Using r2SCAN in VASP, we searched for the biaxial strain in the (110) plane at which SrRuO3 (I4/mcm) has a density of 6.318 g/cm³, within 0.007 g/cm³. Only 0, +0.5, +1 and +1.5 % are available as settings for the runs.

Starting at 0 %, we obtain 6.449 g/cm³. The current result is too high. Because stretching a crystal usually lowers its density, the search moved to +1 %, which gave 6.360 g/cm³.

A straight line through the last two runs reaches the target at about +1.47 %. The nearest available setting is +1.5 %, which gives 6.316 g/cm³. At +1.5 %, the value of 6.316 g/cm³ meets the target of 6.318 g/cm³.